Of 11 crystals of 5 elements, one is sought whose band gap is 0.9 eV, within 0.1 eV. Runs use PBE in GPAW, one candidate after another. Crystal structures were relaxed with PBEsol before these calculations. The mean atomic mass of each candidate is already known and is listed below.

```
candidate       structure  mean atomic mass (u)
CsRbY2Cd2N4          P222                  67.7
Hf3Ru3BiAsP           P-6                 128.2
MgScGaSnN4             Pm                  39.2
ZrHfGeSnO8           Pmmm                  49.1
CdHgSnSe2S2            C2                  93.4
Zr2HfTiSO7             C2                  46.1
CsRbInAgCl6         F-43m                  65.4
ScZn2GaIn2O8           Pm                  43.1
Na2Ga2Si3GeO12         P1                  26.7
AlGa5As3PN2            Pm                  54.9
Cs2NaLiH4O4            Cm                  30.3
```

Among crystals of 5 elements, a higher mean atomic mass has mostly gone with a smaller band gap in earlier results. The search uses this as a guide, within crystals of 5 elements.

First candidate: Na2Ga2Si3GeO12. It gives 3.9 eV. Too high. The next candidate should have a higher mean atomic mass, so CdHgSnSe2S2 (93.4 u) is tried. It gives 0.9 eV. This crystal is the one sought. The search is complete after two runs.